Here the target is a volume per atom of 16.53 Å³ for Rb2MnF6 (Fm-3m), within 0.03 Å³, and the quantity we vary is the biaxial strain in the (111) plane. Calculations are done with PBEsol in GPAW 26.7.0. Keep in mind that calculations are available only at -1.6, -0.8, 0, +0.8 and +1.6 %, so the answer has to be one of these settings.

At 0 %, the first calculation yields 16.84 Å³.

So far the result is too high. Recall that stretching a crystal usually gives it more volume. Following that, we try -1.6 % next and obtain 16.53 Å³. The target is met within the tolerance, and the search is complete.